## Searching crystals of space group Imma for a given Young's modulus

Using SevenNet-0 in SevenNet, I calculate the Young's modulus of one candidate at a time until one of 9 crystals of space group Imma reaches 130.96 GPa, within 7.00 GPa. The following table lists the volume per atom for every candidate, as known from earlier calculations.

<table>
<tr><th>candidate</th><th>volume per atom (Å³)</th></tr>
<tr><td>ScZnGaO4</td><td>11.560</td></tr>
<tr><td>ScAlO3</td><td>9.792</td></tr>
<tr><td>SrNiPt</td><td>18.791</td></tr>
<tr><td>LaAlO3</td><td>11.144</td></tr>
<tr><td>Ba2ZrHfSO5</td><td>16.756</td></tr>
<tr><td>HfNiMo</td><td>16.079</td></tr>
<tr><td>TiSnS4</td><td>22.302</td></tr>
<tr><td>YAlO3</td><td>10.438</td></tr>
<tr><td>TiSnSe4</td><td>25.619</td></tr>
</table>

For crystals of space group Imma, earlier results suggest that the Young's modulus is mostly lower where the volume per atom is larger. I let this guide the search.

For TiSnS4, the first crystal I calculate, the result is 45.03 GPa.

Since the value is too low, I choose a crystal with a smaller volume per atom, namely HfNiMo at 16.079 Å³. Its result is 110.13 GPa.

To bring the value up, I go to a crystal with a smaller volume per atom: ScZnGaO4 (11.560 Å³). It gives 159.58 GPa.

If the results so far and the search rule are right, the wanted crystal has a volume per atom between 11.560 Å³ and 16.079 Å³. I find no untried candidate in that range, so I end the search here. The closest I got was HfNiMo, at 110.13 GPa, against a target of 130.96 GPa.